The aim of this part of the work was to locate the strain along [001] under uniaxial stress for which the transverse strain of GaMo3 (Pm-3n) equals 0.16 % within a tolerance of 0.04 %. The calculations were carried out with PET-OMat-S in UPET. Since runs are possible only at -1.5, -0.75, +0.75 and +1.5 %, the answer is restricted to these values.

The search started from +0.75 %, which gives a value of -0.17 %. It is known that a crystal that is stretched in one direction usually shrinks across it. As the current result was too low, this pointed to -1.5 % as the next setting, and the run there gave 0.36 %. The straight line defined by the last two results crosses the target at approximately -0.65 %, so the next run was made at -0.75 %, the nearest available setting. It yields 0.18 %. This is close enough to the target of 0.16 % to fall within the tolerance, which ended the search.